Biaxial strain in the (111) plane needed for a given volume per atom in Hf3GeO8 (P-43m)

Goal: find the biaxial strain in the (111) plane at which the volume per atom of Hf3GeO8 (P-43m) reaches 10.93 Å³, within 0.02 Å³. Calculations with SevenNet-l3i5 in SevenNet. The available settings are -2, -1, 0, +1 and +2 %, and no others can be run.

At −1 % the result is 10.75 Å³. Current result: too low. Because stretching a crystal usually gives it more volume, 0 % is the setting to try next. The run gives 10.84 Å³. The last two runs put the target at about +1.0 % on a straight line. The closest setting, +1 %, gives 10.94 Å³. This result is close enough to 10.93 Å³, and the search ends.